Picking a crystal by band gap among crystals that contain silver

We search 10 crystals that contain silver for a band gap of 0.5 eV, within 0.1 eV, using r2SCAN calculations in VASP 6.6.1, one candidate after another. From earlier calculations, the formation energy is already known for each candidate:

```
candidate     structure  formation energy (eV/atom)
Na3Ag3As2          R-3m                     −0.3560
AgReO4           I4_1/a                     −1.3449
AgAuSn8            P2/c                      0.0863
Hf2InAgO6         I-42m                     −2.6551
Ag3Bi2SbTe6       P-3m1                     −0.1538
YAgSe2       P2_12_12_1                     −1.4354
TlAgTe             Pnma                     −0.2639
LiAl2AgO4         P-6m2                     −2.5107
Al2NiAg           P-6m2                     −0.2552
InAg3        Cu3Au type                     −0.0328
```

For crystals that contain silver, the formation energy and the band gap mostly move in opposite directions in earlier results, with a higher formation energy going with a smaller band gap. The choice below follows this. The search begins with AgAuSn8, whose band gap is 0.0 eV. With the value below the target, Na3Ag3As2 is chosen for its lower formation energy of −0.3560 eV/atom. It yields 0.5 eV. The search among the candidates therefore ends with this crystal, whose result lies within the tolerance.